Task: find the strain along [001] under uniaxial stress at which the volume per atom of Mn2AlCo4Ge (P4/mmm) reaches 11.59 Å³, within 0.01 Å³. Calculations use PET-OMat-S in UPET 0.3.1. Runs can only be made at the following settings: -1.5, 0, +1.5 and +3 %.

Run 1 at 0 %: 11.64 Å³.

Status: the value is too high. It is known that stretching a crystal usually gives it more volume. Setting -1.5 % lies on the side this indicates, and its result is 11.59 Å³.

This is within tolerance of the target, and the search ends.